### Pressure and the product of resistivity and mean free path of NiAs (NiAs type)

The pressure is varied until the calculated product of resistivity and mean free path of NiAs (NiAs type) comes within 0.01 ×10⁻¹⁶ Ω m² of 8.01 ×10⁻¹⁶ Ω m². All runs use PBEsol in VASP. The admissible settings for a run are limited to 0, 5, 10 and 15 GPa.

The initial run is made at 0 GPa and gives 8.20 ×10⁻¹⁶ Ω m².

At the limit of the range the value obtained was higher than required. The search therefore moves inward to 10 GPa, for which the calculation gives 8.06 ×10⁻¹⁶ Ω m².

A linear estimate from the last two runs places the target near 13.6 GPa. The closest available setting is 15 GPa, which gives 8.01 ×10⁻¹⁶ Ω m².

This result lies within the tolerance, and the search ended.